This search looks for the biaxial strain in the (010) plane that brings the density of PdPt2IrSi4 (Pm) to 11.283 g/cm³, within 0.010 g/cm³, using PET-OMAD-S in UPET 0.3.1. Calculations are available at -1, 0, +1 and +2 % and at no other settings.

Run one is at 0 % and gives 11.406 g/cm³. Current result too high, and stretching a crystal usually lowers its density, so the search moves to +1 %. Result: 11.338 g/cm³.

The last two runs give a linear estimate of about +1.8 %. Nearest available: +2 %, with 11.281 g/cm³. This is within the tolerance, so the search ends.